### Finding the biaxial strain in the (0001) plane that gives ZnSiN2 (R3m) a target density

At what biaxial strain in the (0001) plane does the density of ZnSiN2 (R3m) come to 4.825 g/cm³, within 0.010 g/cm³? To find out, we ran r2SCAN+D4 calculations in VASP at several settings. Because runs can only be done at -1.5, -0.75, 0, +0.75 and +1.5 %, the question has to be settled at one of these settings.

Starting from +1.5 %, the result is 4.748 g/cm³. Our current value is too low. Physics points the way here: stretching a crystal usually lowers its density. Following that, we moved to 0 % and obtained 4.858 g/cm³. Fitting a straight line through the two most recent results gives about +0.45 %, and the nearest setting, +0.75 %, yields 4.802 g/cm³. The target of 4.825 g/cm³ lies between the results for 0 % and +0.75 %, two neighbouring settings, and neither is close enough to count. The search therefore ends with +0.75 % as the closest setting, at 4.802 g/cm³. Linear interpolation between the two results suggests the target would be reached at about +0.44 %.

For reference, all of these runs are collected here in the order in which they were made.

| strain (%) | density (g/cm³) |
|---|---|
| 1.5 | 4.748 |
| 0 | 4.858 |
| 0.75 | 4.802 |